**BN (zinc blende): choosing the isotropic strain to reach a target volume per atom**

The question here is at which isotropic strain the volume per atom of BN (zinc blende) reaches 6.25 Å³, within 0.04 Å³. We answer it with PBEsol calculations in the unnamed plane-wave code. Keep in mind that calculations can be run only at -3, -2.5, -2, -1, -0.5, 0, +1.5, +2, +2.5 and +3 %, so the answer has to be one of these settings.

The search begins at -2 %, with a result of 5.52 Å³. The result so far is too low, and a stretched lattice has more volume per atom. On that basis the search continues with -1 %, which returns 5.69 Å³. The last two points, joined by a straight line, suggest about +2.29 %. We take the nearest available setting, +2.5 %, which gives 6.31 Å³. Following a straight line through the last two runs leads to roughly +2.16 %. The closest available setting, +2 %, yields 6.22 Å³. Since this is within the tolerance, we stop here.